Here's the question. At what pressure does the minimum direct gap of ScGaO3 (R32) reach 6.70 eV, within 0.04 eV? We answer it with GLLB-SC calculations in GPAW. Structures first, then these numbers. The structures were relaxed with PBE. Runs are possible at 0, 4, 8 and 16 GPa. That's the full list.

We start at 0 GPa. That gives 6.30 eV. Too low at the extreme setting. So we can drop that end and look only the other way. 8 GPa is next. The result is 6.71 eV. That is within the tolerance. We stop here. Between the runs, an interpolation puts exactly 6.70 eV near 7.80 GPa.